**Tuning the density of V12AlSn3 (Pmmm) by pressure**

The aim is to find the pressure at which the density of V12AlSn3 (Pmmm) reaches 7.40 g/cm³, within 0.04 g/cm³. Calculations with r2SCAN in VASP answer this. Runs were possible only at the settings 0, 5, 10 and 20 GPa.

A first calculation at 0 GPa returns 7.00 g/cm³. The value obtained so far is too low. Since pressure raises the density, the search moves to 5 GPa. This run gives 7.20 g/cm³. Fitting a straight line to the last two runs points to about 10.0 GPa. We take 10 GPa as the nearest option. The result is 7.38 g/cm³. This is close enough to the target value of 7.40 g/cm³. The search therefore ends.